# Search over shear strain between [001] and [110] for a prescribed maximum zone-centre phonon frequency without LO shift of WO3 (ReO3 type)

The aim is to find the shear strain between [001] and [110] at which the maximum zone-centre phonon frequency without LO shift of WO3 (ReO3 type) reaches 638.2 cm⁻¹, within 3.0 cm⁻¹. This is determined by calculations with LDA in Quantum ESPRESSO 7.5. Runs can be carried out at 0, +2.25, +4.5 and +6.75 % only.

Starting at 0 %, the value obtained is 603.0 cm⁻¹. At the extreme setting used first, the computed value is too low. The remaining settings lie on a single side, and +4.5 % is taken next. It gives 632.7 cm⁻¹.

The direction of the last step was correct, though the target was not yet reached. A run at +6.75 %, further along, yields 646.7 cm⁻¹. For the neighbouring settings +4.5 % and +6.75 %, the calculated values enclose the target of 638.2 cm⁻¹. Neither is within the tolerance, so the search closes without a result. The closest value, 632.7 cm⁻¹, belongs to +4.5 %, and a linear estimate places the target near +5.4 %.